The minimum direct gap of GaSe (single layer) as a function of biaxial strain in its plane

We want to find the biaxial strain in its plane at which GaSe (single layer) has a minimum direct gap of 1.816 eV, to within 0.040 eV. The calculations use LDA in FLEUR MaX-R8.1. The geometries come from an earlier relaxation with PBEsol. Keep in mind that the runs are limited to -1.2, 0, +1.2 and +2.4 %.

The first run, at 0 %, gives 2.109 eV. This lies above the target. To see which way the value moves, we run at +1.2 % as well and get 1.836 eV. This is within the tolerance, and no further runs are needed.